The problem is to find which of 15 crystals that contain zirconium has a band gap of 6.740 eV, within 0.200 eV. The band gap is calculated with HSE06 in VASP 6.6.1, for one candidate at a time. The geometries were not optimized anew: they had been relaxed beforehand with LDA. The known values of the mean atomic mass for the candidates are given in the following table.

| candidate | mean atomic mass (u) |
|---|---|
| Zr2HfTiO8 (P1) | 44.73 |
| ZrTiO4 (Pc) | 33.85 |
| Sr2ZrHfO6 (I4/m) | 54.09 |
| BaZrO3 (cubic perovskite) | 55.31 |
| ZrHf2TiO8 (P-42m) | 52.01 |
| Ba2ZrTiO6 (Fm-3m) | 50.97 |
| ZrHf2TiS8 (P-42m) | 62.71 |
| Zr6TiTe2 (P-62m) | 94.49 |
| ZrHf3O8 (P2/m) | 62.89 |
| ZrTi2Pb3O9 (Pmm2) | 63.50 |
| Ba2ZrHfO6 (Fm-3m) | 64.04 |
| Zr2TiSiO8 (Pmm2) | 32.20 |
| ZrSiO4 (I4_1/amd) | 30.55 |
| Sr2ZrHfS6 (I4/m) | 63.73 |
| Ba6ZrSnO2 (P4/mmm) | 106.59 |

Since earlier results for crystals that contain zirconium show that a higher mean atomic mass mostly accompanies a smaller band gap, we let the mean atomic mass guide the choice.

1. The first candidate is Sr2ZrHfO6. Its band gap comes out as 5.590 eV.
2. The result falls short of the target. We therefore turn to Zr2HfTiO8, whose mean atomic mass is lower at 44.73 u, and obtain 4.553 eV.
3. The result for Zr2HfTiO8 has moved away from the target, contrary to the rule of thumb. Evidently the mean atomic mass is not all that determines the outcome. The search continues. As the result is too low, we proceed to Zr2TiSiO8, whose mean atomic mass of 32.20 u is lower. The calculation gives 3.847 eV.
4. The rule of thumb fails for Zr2TiSiO8, whose result lies further from the target. Other factors besides the mean atomic mass must play a part. We continue the search. As the result is too low, we proceed to ZrSiO4, whose mean atomic mass of 30.55 u is lower. The calculation gives 6.685 eV.

This meets the requirement, and the search is complete after four runs.